At which biaxial strain in the (0001) plane does LaMg2Te3F (P-6m2) have a band gap of 3.24 eV, to within 0.01 eV? Calculations with PBE0@PBE in GPAW are used to answer this. These results rest on structures relaxed earlier with PBEsol. Runs are possible only at the following settings: 0, +0.8, +1.6 and +2.4 %.

The first run, at +0.8 %, gives 3.29 eV.

The result lies above the target. To find out which way to move, a second run is made at +1.6 %, giving 3.24 eV.

That is close enough to 3.24 eV, and the search stops after two runs.